Calculations with r2SCAN in VASP are used to identify which of 9 crystals of space group P6_3/mmc that contain aluminium has a formation energy of 0.2198 eV/atom, within 0.0300 eV/atom. The candidates are treated one at a time.

The following table lists the mean nearest-neighbour distance of the candidates, taken from earlier calculations.

| candidate | mean nearest-neighbour distance (Å) |
|---|---|
| TiAlAg | 2.674 |
| Nb2AlC | 2.354 |
| V2AlC | 2.190 |
| LaAl3 | 2.862 |
| Cr2AlSi | 2.532 |
| MgAlAu2 | 2.693 |
| Ta2AlC | 2.345 |
| V2AlN | 2.175 |
| YAl3C3 | 2.098 |

Among crystals of space group P6_3/mmc that contain aluminium, a larger mean nearest-neighbour distance has mostly gone with a higher formation energy in earlier results, and the search makes use of this.

The first candidate is Nb2AlC, whose formation energy comes out as -0.6335 eV/atom. As the value falls short of the target, the next candidate is chosen with a larger mean nearest-neighbour distance. This is LaAl3 (2.862 Å), which yields 0.2299 eV/atom. The search is complete, since this crystal meets the target, 0.2198 eV/atom.